My goal was a film height of 11.052 Å for SnSb2Te4 (single layer), within 0.010 Å, by adjusting the biaxial strain in its plane. I did the calculations in VASP at the PBE level. I can't choose the setting freely. The runs can be done at -0.8, 0, +0.8 and +1.6 % and at no other values.

At +1.6 %, the first result was 10.973 Å. The value from my first run was too low, and that run had used the last setting available in that direction. That left one side only, so I tried +0.8 % and got 11.057 Å. This meets the target of 11.052 Å within the tolerance, and I ended the search after two runs. Exactly 11.052 Å should be reached near +0.848 %, interpolating between the results.